A screen of films with (11-20) faces that contain sulfur by electron affinity

Among 11 films with (11-20) faces that contain sulfur, the question is which has an electron affinity of 3.225 eV, within 0.050 eV. To answer it, candidates are calculated in turn with PBEsol in the unnamed code.

For each candidate, the band gap is already known from previous calculations:

| candidate | crystal structure | film | band gap (eV) |
|---|---|---|---|
| Mg2Zn2SeS3(11-20) | P3m1 | 3.9 Å | 3.042 |
| NaBiS2(11-20) | R-3m | 6.1 Å | 0.508 |
| MgCdSeS(11-20) | P3m1 | 16.7 Å | 1.978 |
| Zn3Hg2TeS4(11-20) | – | 8 Å, Te at the surface | 1.511 |
| Be4CdSe2S3(11-20) | R3m | 5.4 Å | 2.272 |
| Zn5Te2Se2S(11-20) | R3m | 4.1 Å | 2.490 |
| ZnBeS2(11-20) | R3m | 3.6 Å | 3.740 |
| Be2CdHgS4(11-20) | P3m1 | 3.7 Å | 2.404 |
| CuSiAsS(11-20) | R3m | 7.5 Å | 0.424 |
| Zn2CdHgS4(11-20) | P3m1 | 3.9 Å | 2.395 |
| Zn3Hg2S5(11-20) | R3m | 7.8 Å | 1.477 |

To choose among the candidates, we use what earlier results for films with (11-20) faces that contain sulfur show: a larger band gap mostly comes with a smaller electron affinity.

The search starts with MgCdSeS(11-20), which gives 4.225 eV. That is too high, so the next candidate has a larger band gap: ZnBeS2(11-20), with 3.740 eV. It gives 2.796 eV. Joining the last two results by a straight line, the target falls at a band gap of roughly 3.211 eV. Among those left, Mg2Zn2SeS3(11-20) with 3.042 eV is nearest, and its result is 3.216 eV. That is within the tolerance of the target, and this crystal is the one we wanted.